**Share of S replaced by Te as a route to a target lattice parameter c in Cs2HgS2 (Pbam)**

For Cs2HgS2 (Pbam), we seek the share of S replaced by Te at which the lattice parameter c comes to 5.0884 Å within 0.0300 Å, using PET-MAD-S 1.6 calculations in UPET. Calculations are available only at 0, 25, 50, 75 and 100 %, so the answer must be chosen from these settings.

The first run, at 75 %, gives 4.9399 Å.

With the value below the target and no slope available from one run, a second run is made at 50 %, giving 4.8072 Å.

After the step in the wrong direction, the search reverses and continues at 100 % with a result of 5.0826 Å.

This meets the target of 5.0884 Å within the tolerance, and no further runs are needed.